Matching a set bulk modulus within a group of crystals of space group P-4m2

We look among 16 crystals of space group P-4m2 for a bulk modulus of 137.78 GPa within 5.00 GPa, calculating one candidate after another with SevenNet-l3i5 in SevenNet. Earlier calculations give the mean nearest-neighbour distance of each candidate:

```
candidate   mean nearest-neighbour distance (Å)
InTlAs2                                   2.709
CdPbP2                                    2.634
Y2O3                                      2.284
Zn3Sn2PbP6                                2.451
NbCo3Cu3Os                                2.555
InAlN2                                    1.991
Gd2MnFeSi2                                2.551
SiGeSn2                                   2.619
AlBP2                                     2.054
Zn2SeS                                    2.402
Mg3Ni8Pd                                  2.512
GaAlP2                                    2.377
ZnCdO2                                    2.071
NbSiC2                                    1.964
Ge3Pb                                     2.579
VFeNi3Pd3                                 2.587
```

Among crystals of space group P-4m2, a larger mean nearest-neighbour distance has mostly gone with a lower bulk modulus in earlier results, and the choice follows this. CdPbP2 comes first and yields 49.32 GPa. Too low. Next is Y2O3, whose mean nearest-neighbour distance is smaller (2.284 Å). Result: 115.97 GPa. The result is too low. ZnCdO2, with the smaller mean nearest-neighbour distance of 2.071 Å, follows and gives 113.91 GPa. Against the rule of thumb, ZnCdO2 lands further from the target. Mean nearest-neighbour distance alone does not decide, and the search goes on. Since the result is too low, we moved to a smaller mean nearest-neighbour distance and calculated NbSiC2 (1.964 Å), obtaining 182.95 GPa. By a straight line through the last two results, the target lies at a mean nearest-neighbour distance of about 2.034 Å, so AlBP2 (2.054 Å) is next: 138.97 GPa. The answer is AlBP2, at 138.97 GPa, found in five runs.